# Matching a wanted maximum zone-centre phonon frequency without LO shift within a set of crystals that contain tin

This brief records a search among 17 crystals that contain tin for a maximum zone-centre phonon frequency without LO shift of 230.54 cm⁻¹ (tolerance 30.00 cm⁻¹). Each candidate is calculated in turn with SevenNet at the SevenNet-0 level. Earlier calculations provide the mean nearest-neighbour distance for every candidate, as given in the following table.

```json
[
  {"candidate": "Fe4Si3Sn", "structure": "R3", "mean nearest-neighbour distance (Å)": 2.34},
  {"candidate": "CaTiSnPbO6", "structure": "I-4", "mean nearest-neighbour distance (Å)": 2.11},
  {"candidate": "CaCu2Sn2", "structure": "C2/m", "mean nearest-neighbour distance (Å)": 2.72},
  {"candidate": "Ba6SnPbO2", "structure": "Fm-3m", "mean nearest-neighbour distance (Å)": 3.00},
  {"candidate": "Ge2SnTe3", "structure": "I4/mmm", "mean nearest-neighbour distance (Å)": 3.01},
  {"candidate": "Zn3Pt3Sn2", "structure": "Pm", "mean nearest-neighbour distance (Å)": 2.60},
  {"candidate": "NiCu4AgSn2", "structure": "Pm", "mean nearest-neighbour distance (Å)": 2.64},
  {"candidate": "Hf2SnO6", "structure": "Immm", "mean nearest-neighbour distance (Å)": 2.21},
  {"candidate": "HfSi2SnO8", "structure": "I-4", "mean nearest-neighbour distance (Å)": 1.75},
  {"candidate": "Si2GeSnO8", "structure": "P2/m", "mean nearest-neighbour distance (Å)": 1.84},
  {"candidate": "MoSn3TeS7", "structure": "R3m", "mean nearest-neighbour distance (Å)": 2.54},
  {"candidate": "Ni2CuAg3Sn2", "structure": "P-4m2", "mean nearest-neighbour distance (Å)": 2.75},
  {"candidate": "Ti2SnO6", "structure": "C222", "mean nearest-neighbour distance (Å)": 1.83},
  {"candidate": "Ge3Sn2Pb3", "structure": "Pm", "mean nearest-neighbour distance (Å)": 2.76},
  {"candidate": "MgZn2Sn3O6", "structure": "P3m1", "mean nearest-neighbour distance (Å)": 2.08},
  {"candidate": "VCr2Sn", "structure": "Heusler", "mean nearest-neighbour distance (Å)": 2.64},
  {"candidate": "Sn4Te2SeS", "structure": "C2/m", "mean nearest-neighbour distance (Å)": 3.02}
]
```

For crystals that contain tin, previous results indicate that the maximum zone-centre phonon frequency without LO shift is mostly lower where the mean nearest-neighbour distance is larger. The choice of candidates is guided accordingly.

1. Ge3Sn2Pb3 is calculated first. Its maximum zone-centre phonon frequency without LO shift is 189.58 cm⁻¹.
2. Being too low, the last result points to a smaller mean nearest-neighbour distance. CaCu2Sn2, with 2.72 Å, is calculated next and gives 195.33 cm⁻¹.
3. Since the value falls short of the target, the next candidate has a smaller mean nearest-neighbour distance. This is NiCu4AgSn2 (2.64 Å), which yields 211.20 cm⁻¹.

The result for NiCu4AgSn2, 211.20 cm⁻¹, is within tolerance, completing the search after three runs.